This search finds the biaxial strain in the (001) plane that brings the volume per atom of LaCd2Ru2B (P4/mmm) to 18.7 Å³, with a tolerance of 0.1 Å³. All runs were done with r2SCAN in the unnamed code. Keep in mind that the calculations are available at 0, +1.5, +3 and +4.5 % and at no other settings.

At +3 %, the result is 19.0 Å³. The current value is too high, and stretching a crystal usually gives it more volume. This points to +1.5 % as the next setting. The run gives 18.7 Å³. That meets the target within the tolerance, which ends the search after two runs.